The aim is to set the biaxial strain in the (001) plane so that AsTe (rock salt) reaches a density of 6.938 g/cm³, to within 0.010 g/cm³. Calculations with LDA in GPAW are used for this. We can only run the calculations at -1, -0.5, 0, +0.5 and +1 %.

The first run is at +1 %. It gives 6.780 g/cm³.
The current value is too low. It is known that stretching a crystal usually lowers its density. This points towards 0 %, which gives 6.890 g/cm³.
A linear estimate from the last two points puts the target near -0.44 %. We run at -0.5 %, the closest setting on offer, and get 6.944 g/cm³.
This meets the target of 6.938 g/cm³. We stop here.